At which share of Zn replaced by Cu does the volume per atom of CaZn5 (P6/mmm) reach 14.8 Å³, within 0.1 Å³? We answer this with r2SCAN calculations in VASP. Our setup supports runs at 0, 40, 60, 80 and 100 % only.

A first run at 80 % returns 15.3 Å³. Too high, and with only one run the right direction is unclear, so we probe 60 %, which returns 15.7 Å³. The result moves away from the target, so we reverse the direction and run at 100 %, obtaining 14.8 Å³. The result matches the target of 14.8 Å³ within the tolerance, and the search stops after three runs.

The following table collects every run from this report in the order of execution.

| share replaced (%) | volume per atom (Å³) |
|---|---|
| 80 | 15.3 |
| 60 | 15.7 |
| 100 | 14.8 |